For NaRhO2 (R-3m), the question is which share of Na replaced by Li yields a volume per atom of 9.6 Å³, within 0.1 Å³. The answer is sought through r2SCAN calculations performed with the unnamed code. Only the settings 0, 33.3, 66.7 and 100 % are accessible to the calculations.

The first run, at 33.3 %, gives 10.3 Å³. A second run is needed to find the direction, the first value being too high. It is made at 100 % and gives 9.4 Å³. With the target bracketed by 33.3 % and 100 %, a setting in between, 66.7 %, is chosen. The result is 9.9 Å³. No available setting meets the tolerance. The target of 9.6 Å³ lies between the results for 66.7 % and 100 %, which are neighbouring settings, yet neither result is close enough. The nearest is 100 %, with 9.4 Å³. Linear interpolation between the two results reaches the target at about 87 %.